The aim is to find the strain along [0001] under uniaxial stress at which LiGaO2 (R-3m) has a minimum optical phonon frequency of 221.79 cm⁻¹, within 1.00 cm⁻¹. Method: PBEsol in VASP 6.6.1. The search is limited to -1.5, -1, -0.5 and 0 %, as runs at other settings are not possible.

At −1 % the result is 223.77 cm⁻¹. That is too high, and one run does not show which way to go. A second run at 0 % gives 213.99 cm⁻¹. With the target between −1 % and 0 %, −0.5 % is tried next. It gives 218.83 cm⁻¹. Between −1 % and −0.5 % the result crosses 221.79 cm⁻¹, yet neither setting lands within the tolerance. No setting in between is available. The nearest result is 223.77 cm⁻¹, from −1 %. Interpolating linearly gives about −0.80 %.